The goal is a mean nearest-neighbour distance of 2.61 Å, within 0.02 Å, found among 10 crystals that contain aluminium. The mean nearest-neighbour distance of each candidate is calculated in turn with PBEsol in VASP 6.6.1. The mean atomic mass of every candidate is already known and listed below.

\begin{tabular}{lrr}
\hline
candidate & structure & mean atomic mass (u) \\
\hline
AlGa3In2Sb2As4 & Cm & 84.1 \\
AlCN2 & P6\_3/mmc & 16.8 \\
Al3Ga2InAs6 & P3m1 & 65.4 \\
Al3Ga2InAs5P & Cm & 61.7 \\
Zn3AlAs2P & P-6m2 & 57.7 \\
ZnAlAsSe & R3m & 61.6 \\
Hf3Al5 & Pmmm & 83.8 \\
AlGa2As2P & P3m1 & 57.9 \\
AlFe2 & P6/mmm & 46.2 \\
La2AlGaO6 & P4/mmm & 47.1 \\
\hline
\end{tabular}

For crystals that contain aluminium, the mean atomic mass and the mean nearest-neighbour distance have mostly risen together in earlier results. So we pick candidates with that in mind.

The search opens with ZnAlAsSe, whose mean nearest-neighbour distance is 2.43 Å.

The result is too low. We move to Al3Ga2InAs6, whose mean atomic mass is higher at 65.4 u, and get 2.47 Å.

That is below the target. A crystal with a higher mean atomic mass should help, so Hf3Al5 (83.8 u) is next, giving 2.84 Å.

The window for the mean atomic mass is 65.4 u to 83.8 u, based on the results so far and the rule guiding the search. Checked against the untried candidates, it comes up empty. The nearest value we found was 2.47 Å, for Al3Ga2InAs6. The search ends without a match.